Which biaxial strain in the (11-20) plane gives LiO (P6_3/mmc) the density we want?

I want the density of LiO (P6_3/mmc) to come to 2.35 g/cm³, within 0.01 g/cm³, and I search for the biaxial strain in the (11-20) plane that achieves this with r2SCAN calculations in the unnamed plane-wave code. I can only run the calculations at -1, 0, +1 and +2 %, so the answer must be picked from these settings.

The first calculation is at 0 %. It gives 2.39 g/cm³.

The current result is too high. I use the fact that stretching a crystal usually lowers its density to choose the side, and run +1 %. The result is 2.35 g/cm³. That is close enough to 2.35 g/cm³, and the search ends.